The task is to find which of 8 crystals that contain oxygen has a shear modulus of 36 GPa, within 3 GPa. For this, the shear modulus of one candidate after another is calculated with HSE06, using VASP 6.6.1.

The volume per atom of each candidate is known from earlier calculations and is listed in the following table.

```
candidate          structure  volume per atom (Å³)
Y2CuAgO4               P-6m2                15.908
NaTaO3      cubic perovskite                12.243
ZrSiGeSnO8             I-4m2                11.180
Sr2YFeO6               Fm-3m                12.931
GaBiTeO6                P312                12.822
Ba2HfTiO6               P4mm                13.620
GaBiSO6                 P312                11.185
SnO2                   I-42d                23.276
```

For crystals that contain oxygen, the volume per atom and the shear modulus have mostly moved in opposite directions in earlier results: a larger volume per atom went with a lower shear modulus. The next candidate is chosen on this basis.

A value of 93 GPa is obtained for ZrSiGeSnO8, the first candidate. This result is too high, so a crystal with a larger volume per atom is chosen next: Y2CuAgO4, whose volume per atom is 15.908 Å³. It gives 36 GPa. The target, 36 GPa, is met within the tolerance, so the search ends with this crystal after two runs.